Which of 15 films with (10-10) faces has an ionisation energy of 6.846 eV, to within 0.100 eV? We calculate the ionisation energy for one candidate at a time, using HSE06@PBE in GPAW. Note for beginners: the structures were not relaxed with the same method. That step was done beforehand with LDA. From earlier calculations we already know the band gap of each candidate:

| candidate | crystal structure | film | band gap (eV) |
|---|---|---|---|
| MgS(10-10) | P6_3mc | 3.4 Å | 4.610 |
| Al4As3N(10-10) | – | 14 Å, N at the surface | 1.705 |
| SiGe3(10-10) | P6_3mc | 13.6 Å, H-capped | 1.322 |
| CdTe(10-10) | wurtzite | 7.9 Å | 2.148 |
| GaInO3(10-10) | P6_3/mmc | 11.4 Å | 2.769 |
| B6AsP2N3(10-10) | P31m | 13.0 Å | 0.679 |
| Mg2ZnO3(10-10) | P-3m1 | 5.1 Å | 3.707 |
| CdO(10-10) | – | 12 Å, Cd at the surface | 1.049 |
| MgCd3O4(10-10) | – | 12 Å, Mg at the surface | 1.575 |
| AlInS3(10-10) | P6_3/mmc | 10.2 Å | 2.010 |
| Al4As3P(10-10) | – | 14 Å, P at the surface | 2.261 |
| SiC(10-10) | wurtzite | 10.6 Å, H-capped | 3.696 |
| InP(10-10) | wurtzite | 14.3 Å | 1.715 |
| GaAs(10-10) | wurtzite | 3.4 Å | 2.527 |
| Al2GaInO6(10-10) | P-3m1 | 10.9 Å | 3.376 |

For films with (10-10) faces, earlier results suggest that the ionisation energy is mostly higher where the band gap is larger. This is our guide in choosing the next candidate. The search starts with GaAs(10-10), for which we obtain 5.661 eV. The result is below the target, so the next candidate should have a larger band gap. We choose SiC(10-10), with 3.696 eV, and get 5.570 eV. With SiC(10-10), we have moved away from the target despite the rule of thumb. The band gap alone does not decide the result, and we carry on searching. Since the value is too low, we look for a larger band gap. MgS(10-10) has 4.610 eV, and its result is 6.901 eV. That falls within the tolerance, so the search among the crystals is complete.